## Selecting from crystals of space group P4mm a crystal with a chosen formation energy

Which of 13 crystals of space group P4mm reaches a formation energy of -0.7272 eV/atom, within 0.0900 eV/atom, is settled by calculation. With PBEsol in SIESTA, the candidates are treated one at a time. We begin from the mean nearest-neighbour distance of the candidates, available from earlier calculations and listed below.

| candidate | mean nearest-neighbour distance (Å) |
|---|---|
| Re2MoSeO12 | 1.7867 |
| Rb2Cu2TeSe | 2.8660 |
| Mn2Pb2AsP | 2.6194 |
| K2Cu2TeSe | 2.8224 |
| NaInO2 | 2.1979 |
| Na2Cu2TeSe | 2.7247 |
| TaNbP2O10 | 1.6240 |
| TiNbCu2 | 2.5749 |
| W3MoO12 | 1.8292 |
| CaMn2AlBi4 | 2.9059 |
| InAg | 2.9535 |
| Li2Cu2TeSe | 2.6130 |
| MnInCdCu | 2.7497 |

Among crystals of space group P4mm, a larger mean nearest-neighbour distance has mostly gone together with a higher formation energy in earlier results, and the search makes use of this. The first candidate is TaNbP2O10, whose formation energy comes out as -2.5367 eV/atom. Too low. Following the rule of thumb, we choose TiNbCu2, whose mean nearest-neighbour distance of 2.5749 Å is larger, and find 0.0000 eV/atom. A linear estimate from the last two results places the target near a mean nearest-neighbour distance of 2.3023 Å. The closest candidate left is NaInO2, with 2.1979 Å. It yields -1.2482 eV/atom. At this point the search ends without a match. The results so far, together with the rule that guided the search, indicate that the crystal we want should have a mean nearest-neighbour distance between 2.1979 Å and 2.5749 Å. None of the untried candidates falls in that range. The closest result came from NaInO2, at -1.2482 eV/atom.